Effect of strain along [1-100] under uniaxial stress on the mean nearest-neighbour distance of SiGe2Sn (P3m1)

This section determines, by PBE calculations in GPAW 26.7.0, the strain along [1-100] under uniaxial stress for which the mean nearest-neighbour distance of SiGe2Sn (P3m1) is 2.5122 Å, within 0.0004 Å. Results may be obtained at 0, +1.2, +2.4 and +3.6 %, but not at intermediate or other settings.

At 0 %, the first run yields 2.5063 Å.

At this stage the result was too low. It is known that stretching a crystal usually moves its atoms apart. Accordingly, the search moved to +2.4 %, where the calculated value was 2.5122 Å.

This result lies within the tolerance, and the search ended.